Target: a formation energy of -0.350 eV/atom, within 0.030 eV/atom, among 10 crystals of space group Cm. Each candidate is calculated in turn with PET-OMat-S in UPET 0.3.1.

Each candidate's mean nearest-neighbour distance, as obtained in earlier calculations, is given in the table.

```
candidate,mean nearest-neighbour distance (Å)
Ge2Bi2Te3S2,2.648
Y2ScGa2InN6,2.182
Al3Ga2In3P3N5,2.080
Si7Ge5,2.392
Cd3Cu3SeS5,2.362
Co2NiRu,2.508
Nb3W4,2.764
CdZnS2,2.415
AlGa3In2Sb4As2,2.632
AlGa4InAs6,2.499
```

The choice is guided by earlier results for crystals of space group Cm: where the mean nearest-neighbour distance is larger, the formation energy is mostly higher as well. Si7Ge5 comes first and gives 0.018 eV/atom. Since the value exceeds the target, Y2ScGa2InN6 follows, with a smaller mean nearest-neighbour distance (2.182 Å) and a result of -0.817 eV/atom. A straight line through the last two points meets the target at a mean nearest-neighbour distance of about 2.299 Å, so Cd3Cu3SeS5 (2.362 Å) is next. It gives -0.331 eV/atom. The result meets the target of -0.350 eV/atom within tolerance, and the search ends with this crystal after three runs.